**YNbSiGeS8 (I-4m2): volume per atom against biaxial strain in the (001) plane**

Search for the biaxial strain in the (001) plane that brings the volume per atom of YNbSiGeS8 (I-4m2) to 21.676 Å³, within 0.050 Å³, using PBE calculations in the unnamed plane-wave code. We are restricted to -3, -2, -1 and 0 %. Any other setting cannot be run.

Starting at -3 % gives 21.339 Å³.

The result is too low, and stretching a crystal usually gives it more volume. Moved to -2 % accordingly, which gives 21.661 Å³. This is close enough to 21.676 Å³, so the search ends here, after two runs.